### Which biaxial strain in the (001) plane gives ZnNi (P4/mmm) the wanted minimum optical phonon frequency

For ZnNi (P4/mmm), the biaxial strain in the (001) plane is varied until the minimum optical phonon frequency reaches 203.2 cm⁻¹, within 0.5 cm⁻¹. Each value comes from PBE in CP2K. Runs are only possible at the settings -2.4, -1.6, -0.8 and 0 %.

At 0 %, the calculation gives 212.2 cm⁻¹. -0.8 % is tried next and gives 209.1 cm⁻¹. It was the only direction left, because the first run used an extreme setting and its value was too high. A straight line through the last two runs reaches the target at about -2.32 %. The nearest available setting is -2.4 %, which gives 203.2 cm⁻¹. This meets the target of 203.2 cm⁻¹ within tolerance, and the search ends after three runs in total.